Which biaxial strain in the (001) plane brings the volume per atom of Ni2SiGe (Pmm2) to 11.91 Å³, give or take 0.02 Å³? The answer comes from PBEsol calculations in VASP. The data set covers -1, 0, +1 and +2 % and no intermediate settings.

A first calculation at +1 % yields 12.23 Å³.

The value so far is too high. Since stretching a crystal usually gives it more volume, the next run uses 0 %, which gives 12.07 Å³.

A linear estimate from the previous two runs gives about -1.0 %. Next comes -1 %, the nearest available setting, with 11.91 Å³.

This is within the tolerance, so the search ends here.

The table below lists every run described above, in the order in which they were made.

```
strain (%)  volume per atom (Å³)
1                          12.23
0                          12.07
-1                         11.91
```